This entry records the search for the biaxial strain in its plane at which the work function of C (single layer) reaches 4.31 eV, within 0.01 eV. Each run is a PBEsol calculation performed in GPAW. Calculations are available only at the following settings: -1, 0, +1 and +2 %.

The search begins at -1 %, where the result is 4.22 eV.
At the extreme setting used first, the value was too low. This leaves only the settings on one side to be tried. The run at 0 % gives 4.31 eV.
This value meets the target of 4.31 eV within the tolerance, which concludes the search.